The question is which of 12 crystals of space group Pnnm reaches a mean nearest-neighbour distance of 2.620 Å, within 0.030 Å. Candidates are calculated one after another using PET-OMAD-S in UPET. Each candidate is listed with its mean atomic mass, which is already known.

| candidate | mean atomic mass (u) |
|---|---|
| CdCl2 | 61 |
| OsAs2 | 113 |
| In4Se3 | 99 |
| CoAs2 | 70 |
| SiC | 20 |
| CaF2 | 26 |
| Co2C | 43 |
| LiAgS2 | 45 |
| RuSb2 | 115 |
| CaCl2 | 37 |
| OsP2 | 84 |
| FeSe2 | 71 |

The choice follows earlier results for crystals of space group Pnnm: those with a higher mean atomic mass mostly have a larger mean nearest-neighbour distance as well. The first candidate is SiC. Its mean nearest-neighbour distance comes out as 1.738 Å. To raise the result, the next crystal has a higher mean atomic mass: RuSb2, at 115 u. Its calculation gives 2.617 Å. That matches the target of 2.620 Å within the tolerance. Search done after two runs.